### Biaxial strain in the (001) plane as a means of setting the volume per atom of YSc2Al2N5 (C2/m)

At which biaxial strain in the (001) plane does the volume per atom of YSc2Al2N5 (C2/m) come to 10.92 Å³, to within 0.02 Å³? Calculations with PBEsol in VASP 6.6.1 are used to answer this. Calculations are available only at the following settings: -1, -0.5, 0, +0.5 and +1 %.

The initial setting is 0 %, and the corresponding result is 10.75 Å³. So far the result is too low. It is known that stretching a crystal usually gives it more volume. The search therefore moves to +0.5 %, which yields 10.84 Å³. A straight line through the last two runs reaches the target at about +0.94 %. The nearest available setting is +1 %, which gives 10.92 Å³. This is close enough to the target of 10.92 Å³ to satisfy the tolerance. The search therefore ends, having required three runs.

Each of the preceding runs appears below, listed in the order of calculation.

| strain (%) | volume per atom (Å³) |
|---|---|
| 0 | 10.75 |
| 0.5 | 10.84 |
| 1 | 10.92 |